We search 9 crystals of space group P3m1 for a band gap of 0.281 eV, within 0.060 eV, running r2SCANh in VASP on a single candidate at each step. The crystal structures come from a prior relaxation with PBE+D3(BJ).

The following table gives the mean atomic mass of the candidates, known before the search.

| candidate | mean atomic mass (u) |
|---|---|
| Mo4Te2Se3S3 | 81 |
| SnSeS | 77 |
| AlGa3SeS3 | 51 |
| Zn2AsI | 83 |
| Zn2PI | 72 |
| GaIn3Se2S2 | 80 |
| Zn2SbI | 95 |
| In4Se3S | 91 |
| LaAlO3 | 43 |

Among crystals of space group P3m1, a higher mean atomic mass mostly goes with a smaller band gap, according to earlier results. The search uses this to choose among the candidates.

1. For the first candidate, Zn2PI, the calculation yields a band gap of 1.792 eV.
2. To bring the result down toward the target, we choose a higher mean atomic mass: Zn2SbI with 95 u, giving 0.287 eV.

That identifies the crystal in question, which ends the search after two runs.